Choice of biaxial strain in the (001) plane for a target volume per atom in NbWSi4 (C2/m)

The biaxial strain in the (001) plane at which the volume per atom of NbWSi4 (C2/m) equals 14.19 Å³, to within 0.01 Å³, is found by calculations in the chgnet package with CHGNet 0.3.0. The calculations are restricted to the settings -3, -2, -1 and 0 %.

A first calculation at 0 % returns 14.29 Å³. The last result is too high, and stretching a crystal usually gives it more volume. Accordingly, -2 % is tried next. It yields 14.22 Å³. A straight line through the last two runs reaches the target at about -2.9 %. The nearest available setting is -3 %, which gives 14.19 Å³. This meets the target 14.19 Å³ within the tolerance. The search ends, having taken three runs.